# Search for a given ionisation energy among films with (11-20) faces that contain sulfur

Among 12 films with (11-20) faces that contain sulfur, one is sought whose ionisation energy equals 5.984 eV, to within 0.060 eV. Candidates are calculated one after another with PBE, using VASP 6.6.1.

For each candidate the mean nearest-neighbour distance is known from prior calculations, as set out below.

| candidate | crystal structure | film | mean nearest-neighbour distance (Å) |
|---|---|---|---|
| GaCuSeS(11-20) | P3m1 | 5.9 Å | 2.3265 |
| MgHgS2(11-20) | R3m | 6.2 Å | 2.4333 |
| Pb2TeS(11-20) | R-3m | 8.9 Å | 2.8425 |
| NaYbS2(11-20) | R-3m | 3.9 Å | 2.5886 |
| Zn3Se2S(11-20) | P3m1 | 6.0 Å | 2.3690 |
| InAgS2(11-20) | R-3m | 3.8 Å | 2.3697 |
| YbTlSeS(11-20) | R3m | 8.4 Å | 2.7377 |
| ZnCd2SeS2(11-20) | P3m1 | 4.1 Å | 2.4066 |
| GeSnTeS(11-20) | R3m | 8.3 Å | 2.6081 |
| ZnS(11-20) | R3m | 7.7 Å | 2.2921 |
| Zn3Cd2SeS4(11-20) | R3m | 8.0 Å | 2.3780 |
| MgZnSeS(11-20) | R3m | 4.0 Å | 2.3366 |

Among films with (11-20) faces that contain sulfur, previous calculations indicate that a larger mean nearest-neighbour distance generally accompanies a lower ionisation energy. The search is directed accordingly.

For YbTlSeS(11-20), the first candidate, the ionisation energy is found to be 5.031 eV. Since the value falls short of the target, the search turns to a crystal with a smaller mean nearest-neighbour distance, namely MgHgS2(11-20) (2.4333 Å). The result is 5.867 eV. Joining the last two results by a straight line indicates a mean nearest-neighbour distance of roughly 2.3907 Å for the target. The nearest remaining candidate is Zn3Cd2SeS4(11-20) (2.3780 Å), which gives 6.066 eV. The last two results, taken along a straight line, suggest a mean nearest-neighbour distance near 2.4008 Å. Among those not yet calculated, ZnCd2SeS2(11-20) comes closest at 2.4066 Å. Its result is 5.983 eV. This crystal is therefore the one sought, and the search concludes.